Matching a wanted mean nearest-neighbour distance within crystals of space group P-6m2

The mean nearest-neighbour distance should be 3.44 Å, within 0.04 Å. Candidates: 9 crystals of space group P-6m2, calculated in turn with PBE in Quantum ESPRESSO. Each candidate's mean atomic mass is known in advance, as follows:

| candidate | mean atomic mass (u) |
|---|---|
| Cs4SnPI3 | 118.0 |
| Zr6BiSb | 109.8 |
| In3I2Br | 113.0 |
| TaMoN2 | 76.2 |
| CoNi2Pd | 70.7 |
| Ti4AlInO2 | 45.7 |
| Ni5Pd | 66.6 |
| V2SeS | 53.2 |
| Pd2BiSb | 135.9 |

In earlier results for crystals of space group P-6m2, mean atomic mass and mean nearest-neighbour distance mostly rise together: a higher mean atomic mass goes with a larger mean nearest-neighbour distance. The next candidate is chosen on that basis. The search starts at Ni5Pd, which gives a mean nearest-neighbour distance of 2.49 Å. To bring the value up, Cs4SnPI3 is chosen for its higher mean atomic mass (118.0 u). Result: 3.49 Å. A linear estimate puts the target at a mean atomic mass of about 115.4 u. In3I2Br comes nearest with 113.0 u and yields 3.44 Å. That is within the tolerance around the target of 3.44 Å, so this crystal is the answer. The search took three runs.